Our aim is a band gap of 1.064 eV for WSe2 (P6_3/mmc), within 0.030 eV. The setting to vary is the number of layers, and each run is a PBE+D3(BJ) calculation in GPAW. Runs can be done at 1, 2, 3 and 4 layers, but not at any setting in between or beyond.

The search begins at 1 layer, with a result of 1.643 eV. The first run used the setting at one end of the range, and its value came out too high. That leaves only settings on one side, so the next run uses 3 layers. It gives 1.074 eV. With 1.074 eV at 3 layers, the target of 1.064 eV is met after two runs.